At what uniaxial strain along x would the pressure of ZrB2 (P6/mmm) reach 8.5 GPa, within 0.6 GPa? Calculations with PBE in the unnamed plane-wave code were used to find out. Only a fixed set of settings was available for the simulations: -3, -2.5, -2, -1.5, -1, -0.5, +0.5, +1, +1.5, +2, +2.5 and +3 %.

A first calculation at +2.5 % yielded -5.7 GPa. With the current value too low, the search drew on a basic fact: stretching a crystal lowers the pressure in it. Following it, the next run was made at +1 % and gave -2.4 GPa. A linear estimate from the last two runs put the target near -3.95 %, so the run was made at -3 %, the closest setting available. It gave 8.1 GPa. That was close enough to 8.5 GPa, and the search ended after three runs.